Which of 15 crystals that contain aluminium has a band gap of 0.87 eV, within 0.05 eV? We calculate the band gap with PBEsol in VASP, one candidate at a time. Earlier calculations give the mean nearest-neighbour distance of each candidate, listed in the table below.

| candidate | structure | mean nearest-neighbour distance (Å) |
|---|---|---|
| BaAlGeH | P3m1 | 2.148 |
| AlGaInSb3 | Cm | 2.680 |
| Ba3Al3Si2GeH3 | R3 | 2.143 |
| AlAg4 | R-3m | 2.791 |
| ZrAlWC | P-6m2 | 2.347 |
| Sc3AlN4 | C2/m | 2.158 |
| AlCoGe | half-Heusler | 2.407 |
| Al5Ga2InAs6N2 | Pm | 2.208 |
| Nb3Al5 | Pmmm | 2.747 |
| AlAuPd6 | P4/mmm | 2.707 |
| Al2InN3 | P-3m1 | 2.096 |
| Li2AlGaC2 | P-4m2 | 2.121 |
| Sc2AlInN4 | Fmmm | 2.176 |
| Al3Ga2As5 | Imm2 | 2.455 |
| YAlAs2 | P3m1 | 2.536 |

To choose the next candidate, we use a trend seen in earlier results for crystals that contain aluminium: those with a larger mean nearest-neighbour distance mostly have a smaller band gap.

The first candidate is Al3Ga2As5, and its band gap comes out as 1.24 eV. That is too high, so the next candidate should have a larger mean nearest-neighbour distance: YAlAs2, with 2.536 Å. It gives 0.86 eV. This lies within the tolerance of the target, so we have found our crystal.